Tuning the mean nearest-neighbour distance of AlCo (CsCl type) by biaxial strain in the (110) plane

AlCo (CsCl type), mean nearest-neighbour distance. Want 2.4300 Å, within 0.0007 Å. Will scan biaxial strain in the (110) plane. PET-MAD-S 1.6 calculations in UPET 0.3.1. The available settings are -0.5, 0, +0.5 and +1 %. Nothing in between can be run.

Run 1, at +0.5 %, gives 2.4438 Å.

Value too high at this point. Stretching a crystal usually moves its atoms apart, so we try -0.5 % next. The run gives 2.4304 Å. This meets the target of 2.4300 Å. Done after two runs.